For GeSnO4 (Cmmm), the share of Ge replaced by Si giving a volume per atom of 10.879 Å³ (within 0.050 Å³) is determined by a series of MACE-MPA-0 runs in MACE 0.3.16. Calculations are available for 0, 25, 50, 75 and 100 % only.

The first calculation, at 100 %, results in 10.214 Å³. The first run was made at the extreme setting and gave a value that is too low, so only settings on one side remain. The next run, at 50 %, gives 10.648 Å³.

Linear estimation from the last two results gives about 23 %. At 25 %, the nearest setting available, 10.890 Å³ is obtained. The target of 10.879 Å³ is met within the tolerance, and the search is stopped.